## Adjusting biaxial strain in its plane to reach a target maximum zone-centre phonon frequency without LO shift for ScTeCl (single layer)

We sought the biaxial strain in its plane at which the maximum zone-centre phonon frequency without LO shift of ScTeCl (single layer) reaches 295.8 cm⁻¹, within 1.0 cm⁻¹, using PBEsol calculations in GPAW 26.7.0. Runs are available at 0, +1, +2 and +3 % and at no other settings.

We began at 0 %, which yields 298.9 cm⁻¹. Since the first run was made at an extreme setting and the value obtained was too high, the remaining settings all lie on one side. Of these, +2 % is the next, and it gives 287.2 cm⁻¹.

Since the target is bracketed by the runs at 0 % and +2 %, the next calculation was made at +1 %, within this interval, and yields 293.1 cm⁻¹. Although the target of 295.8 cm⁻¹ is bracketed by the results for the adjacent settings 0 % and +1 %, both lie outside the tolerance. Of the two, +1 % gives the closer value, 293.1 cm⁻¹. Linear interpolation suggests that the target would be reached at roughly +0.5 %.

All runs described above are summarised below, in the order in which they were performed.

<table>
<tr><th>strain (%)</th><th>max. phonon at Γ, no LO shift (cm⁻¹)</th></tr>
<tr><td>0</td><td>298.9</td></tr>
<tr><td>2</td><td>287.2</td></tr>
<tr><td>1</td><td>293.1</td></tr>
</table>